**The Debye temperature of crystals of three elements and the choice of a suitable crystal**

Among 11 crystals of three elements, one is sought whose Debye temperature equals 246.9 K within 10.0 K. The candidates are calculated one after the other with HSE06 in VASP.

The table below lists the mean atomic mass of each candidate, which is already known.

```
candidate	mean atomic mass (u)
CsZnAs (P-6m2)	91.07
CsZnSb (P-6m2)	106.68
NaBeBi (P6_3/mmc)	80.33
AlCuTe2 (I-42d)	86.43
Mg2TeS (Cm)	52.07
CdSiAs2 (I-42d)	72.58
ZrSiO4 (I4_1/amd)	30.55
AlCuSe2 (I-42d)	62.12
ZrSiSe4 (I4_1/amd)	72.53
BaZrO3 (cubic perovskite)	55.31
LiMgAs (half-Heusler)	35.39
```

Among crystals of three elements, the Debye temperature has in earlier results mostly fallen as the mean atomic mass rises, and the search is guided accordingly.

The search begins with ZrSiO4. Its Debye temperature is calculated to be 721.6 K.

The result lies above the target. The next choice is therefore CsZnAs, whose mean atomic mass of 91.07 u is higher. Its result is 221.6 K.

The last two results, joined by a straight line, point to a mean atomic mass of about 88.01 u. The nearest candidate left is AlCuTe2 (86.43 u), which gives 245.2 K.

The result matches the target of 246.9 K within the tolerance, so this crystal is the one looked for, found after three runs.